### On the share of S replaced by Se required for a given formation energy of PbS2 (Fd-3m)

The question considered here is which share of S replaced by Se gives PbS2 (Fd-3m) a formation energy of -0.011 eV/atom, to within 0.002 eV/atom. It is answered with PET-OMat-S calculations carried out in UPET. The set of settings at which calculations were possible is limited to 0, 37.5, 62.5, 75 and 100 %.

The starting point is 75 %, for which the calculation returns -0.016 eV/atom. Being too low, the first value calls for a second run, since the appropriate direction cannot be inferred from one result. At 37.5 %, the value is 0.009 eV/atom. On a linear estimate from the last two points, the target should be reached at roughly 68 %. At 62.5 %, the nearest setting available, the calculation gives -0.008 eV/atom. No available setting meets the target. The target of -0.011 eV/atom lies between the results for the neighbouring settings 62.5 % and 75 %, yet neither result falls within the tolerance. The closer of the two is 62.5 %, with -0.008 eV/atom. Linear interpolation between them reaches the target at approximately 67 %.

All of the calculations mentioned in the preceding paragraphs are summarised below in chronological order.

| share replaced (%) | formation energy (eV/atom) |
|---|---|
| 75 | -0.016 |
| 37.5 | 0.009 |
| 62.5 | -0.008 |